We sought to identify which of 11 crystals of four elements has a minimum direct gap of 3.76 eV, to within 0.10 eV, by calculating the minimum direct gap of one candidate at a time with PBE in SIESTA. The table below gives the formation energy of every candidate as known from previous calculations.

\begin{tabular}{lrr}
\hline
candidate & structure & formation energy (eV/atom) \\
\hline
LaAl2GaO6 & R3 & -2.73 \\
SrLaScO4 & I4mm & -3.38 \\
AlGaSbAs & R3m & -0.28 \\
LaScAl2O6 & R3 & -3.24 \\
Al2Ga2As3P & R3m & -0.46 \\
SrHfAl2O6 & R32 & -3.14 \\
Na2HfZnO4 & C2/m & -2.35 \\
SrScGaO4 & I4mm & -2.66 \\
Al3GaIn4O12 & R3 & -2.08 \\
Al2InB3N6 & P3m1 & -0.70 \\
SrCaSn2O6 & P4/mmm & -2.06 \\
\hline
\end{tabular}

For crystals of four elements, previous calculations indicate that those with a higher formation energy mostly have a smaller minimum direct gap, and the next candidate was chosen on this basis. LaScAl2O6 was calculated first, with a minimum direct gap of 4.44 eV. The result lies above the target. The next candidate, LaAl2GaO6, has a higher formation energy (−2.73 eV/atom) and gave 3.76 eV. The calculation for LaAl2GaO6 gave 3.76 eV, which satisfies the target of 3.76 eV. In total, two runs were required.